Task: find the biaxial strain in the (0001) plane at which the density of states near the Fermi level of Si3C (P3m1) reaches 0.145 states/eV per atom, within 0.007 states/eV per atom. Calculations with PBE in VASP answer this. Only the following settings are available for runs: -1.2, 0, +1.2 and +2.4 %.

A first calculation at +1.2 % yields 0.125 states/eV per atom. Below target, direction unknown. Next run at 0 %: 0.161 states/eV per atom. Look at 0 % and +1.2 %. No other setting lies between them. The target of 0.145 states/eV per atom falls between their results. But both results miss the tolerance. So the search ends with 0 % as the closest, at 0.161 states/eV per atom. Drawing a straight line between the two results gives about +0.5 %.